The task is to find, among 11 crystals that contain gallium, one whose longitudinal speed of sound is 4.31 km/s within 0.10 km/s. The longitudinal speed of sound comes from PBEsol calculations in the unnamed plane-wave code, run for one candidate at a time. For each candidate, the mean nearest-neighbour distance from earlier calculations is as follows.

| candidate | structure | mean nearest-neighbour distance (Å) |
|---|---|---|
| CaLiGa | P-6m2 | 2.9082 |
| Sc6Ga2O | Fm-3m | 2.3533 |
| Ga2BP3 | Cmc2_1 | 2.0974 |
| Al2GaAg3S6 | P31m | 2.4006 |
| Li3AlGa2O6 | C2/m | 1.9842 |
| Al2GaAg3O6 | C2/m | 1.9692 |
| LiGaTe2 | I-42d | 2.6478 |
| CaZn3Ga | I4mm | 2.6208 |
| AlGa2In2Sb5 | R3m | 2.6851 |
| Al2Ga4AsP5 | Pmm2 | 2.3696 |
| GaIn5N6 | P31m | 2.0672 |

For crystals that contain gallium, earlier results link a larger mean nearest-neighbour distance to a lower longitudinal speed of sound in most cases. This is used to pick the next candidate.

For LiGaTe2, the first candidate, the result is 3.14 km/s. Too low. The next candidate is Al2Ga4AsP5, whose mean nearest-neighbour distance is smaller at 2.3696 Å, and it gives 6.26 km/s. The straight line through the two most recent results crosses the target at a mean nearest-neighbour distance of about 2.5435 Å. CaZn3Ga, at 2.6208 Å, is the closest candidate left and gives 4.27 km/s. That matches the target within the tolerance, so the search stops with this crystal.